The task is to find a crystal with a minimum direct gap of 4.4 eV, within 0.1 eV, among 9 crystals that contain bismuth. Calculations run one by one with r2SCAN in VASP 6.6.1.

Known mean nearest-neighbour distances from earlier calculations, listed by candidate:

```
candidate           mean nearest-neighbour distance (Å)
NaBiTe2 (I4_1/amd)                                 3.14
TaBi2PO8 (P2/c)                                    1.80
AgBiS2 (R-3m)                                      2.80
YBiO3 (P-3m1)                                      2.33
Ca2TaBiO6 (Fm-3m)                                  2.20
AlBiO3 (Cm)                                        1.91
KZrTiBiO6 (Cm)                                     2.01
InBi3Te5Se (Cm)                                    2.97
RbK2BiF6 (Fm-3m)                                   2.52
```

Guide for this search: among crystals that contain bismuth, those with a larger mean nearest-neighbour distance mostly have a smaller minimum direct gap. This comes from earlier results. NaBiTe2 is calculated first. It gives 0.6 eV. That is too low. Next comes a crystal with a smaller mean nearest-neighbour distance: AlBiO3, at 1.91 Å. It gives 3.1 eV. The value is too low, so the search moves to a smaller mean nearest-neighbour distance. TaBi2PO8 has 1.80 Å, and its result is 4.4 eV. With 4.4 eV, TaBi2PO8 meets the target. Three runs were needed.